We look among 11 crystals that contain tellurium for one whose volume per atom is 30.873 Å³, to within 0.400 Å³. Each candidate is calculated separately with WC in GPAW 26.7.0.

The mean atomic mass is known for all candidates. Here it is:

```
candidate          mean atomic mass (u)
AlAgTe2 (P3m1)                       98
CdPbTe2 (Pmn2_1)                    144
NaGa2TlTe4 (I422)                   110
BeCd2HgTe4 (Pmm2)                   118
BaBeTe2 (R-3m)                      100
Te3Se5 (Pm-3m)                       97
HgPbTe2 (P6_3mc)                    166
K3NaTeSeO6 (P3)                      37
Ag4TeSe5 (I4/m)                      95
Ge3Te2Se (I4/mmm)                    92
OsTeSe (Pmn2_1)                     132
```

Earlier results for crystals that contain tellurium show that those with a higher mean atomic mass mostly have a larger volume per atom. That guides the choice here.

K3NaTeSeO6 first. Its volume per atom is 17.709 Å³.

The result is below the target, so we move to a higher mean atomic mass. NaGa2TlTe4 has 110 u and gives 28.437 Å³.

A linear estimate puts the required mean atomic mass at about 127 u. Among the remaining crystals OsTeSe, at 132 u, is nearest. Its result is 20.477 Å³.

OsTeSe went the wrong way, against the rule of thumb. The mean atomic mass does not decide everything. We continue. Since that is too low, we pick a crystal with a higher mean atomic mass, namely HgPbTe2 at 166 u. It gives 39.693 Å³.

Join the last two results with a straight line and the target falls at a mean atomic mass near 150 u. We take CdPbTe2, with 144 u, and get 30.894 Å³.

That fits, so the search stops with this crystal after five runs.